# Which biaxial strain in the (0001) plane gives GaS (P-6m2) the wanted mean nearest-neighbour distance

We searched for the biaxial strain in the (0001) plane that gave GaS (P-6m2) a mean nearest-neighbour distance of 2.341 Å, within 0.002 Å. The calculations used PBE+D3(BJ) in VASP. We could run the calculations at -1.5, 0, +1.5 and +3 % and at no other settings.

The search began at +1.5 %, which gave 2.356 Å. We had a value that was too high. The physics was clear: stretching a crystal usually moves its atoms apart. So 0 % came next. Its result was 2.340 Å. The target was 2.341 Å, and this result fell within the tolerance. The search ended. Interpolating between the runs, exactly 2.341 Å would have been reached at about +0.09 %.